At which strain along [111] under uniaxial stress does the density of SrGe2PbO6 (Fm-3m) come to 7.937 g/cm³, within 0.008 g/cm³? Calculations with HSE06, carried out in VASP 6.6.1, are used to answer this. Calculations can be carried out only at the following settings: -1.5, -0.75, 0, +0.75 and +1.5 %.

The first run, at 0 %, gives 8.000 g/cm³. The current value is too high. It is known that stretching a crystal usually lowers its density, so the search continues with +1.5 %, which yields 7.922 g/cm³. The target falls between the values obtained at 0 % and at +1.5 %. A run at +0.75 %, between these settings, gives 7.961 g/cm³. The search ends without a setting that reaches 7.937 g/cm³ within the tolerance. Between the neighbouring settings +0.75 % and +1.5 % the target is crossed, but neither result is close enough. Of the two, +1.5 % comes closest with 7.922 g/cm³. Interpolating linearly gives about +1.21 %.